**Screening crystals of three elements for a given minimum direct gap**

We searched 12 crystals of three elements for one with a minimum direct gap of 1.313 eV, to within 0.100 eV. Candidates were calculated one after the other with HSE06@PBE in GPAW. The geometries entering these calculations come from a prior relaxation with r2SCAN. The following table gives the known mean atomic mass of each candidate.

```
candidate         mean atomic mass (u)
Si3CO8 (P3m1)                       19
GaB2N3 (Imm2)                       22
Al2BP3 (P3m1)                       26
NaAgF2 (P3m1)                       42
HfSi5N8 (I-4)                       31
SrGeO3 (P6_3mc)                     42
AgGaS2 (I-42d)                      60
Ba2NF (P-3m1)                       77
ZnHgS2 (R3m)                        83
Ca3ZnO4 (Imm2)                      31
Rb2SeBr6 (Fm-3m)                    81
SiGe5N8 (F-43m)                     36
```

In earlier results for crystals of three elements, the mean atomic mass and the minimum direct gap mostly move in opposite directions, so that a higher mean atomic mass goes with a smaller minimum direct gap. We use this to pick candidates. Starting with AgGaS2, we obtain a minimum direct gap of 2.203 eV. The value lies above the target. A crystal with a higher mean atomic mass is therefore next: Ba2NF, whose mean atomic mass is 77 u. It gives 2.659 eV. For Ba2NF, the value moved away from the target instead of toward it. Clearly the mean atomic mass is not the only factor, but the search goes on. Since the result is too high, we moved to a higher mean atomic mass and calculated ZnHgS2 (83 u), obtaining 1.344 eV. This crystal therefore meets the requirement, and no further candidates need to be calculated.